Using UPET and PET-OMAD-S, we search for the biaxial strain in the (100) plane at which TiO2 (P4_2/mnm) reaches an in-plane stress of 3.3 GPa within 0.8 GPa. Calculations are available only at the following settings: -2.4, -1.2, +1.2 and +2.4 %.

At −2.4 %, the first result is −7.4 GPa. Recall that more stretching needs more tensile stress. The value so far being too low, the next run takes −1.2 %, and the result is −3.9 GPa. Next, a straight line through the two latest points suggests about +1.3 %. The nearest available choice, +1.2 %, yields 3.7 GPa. With this result inside the tolerance, the search ends after three runs.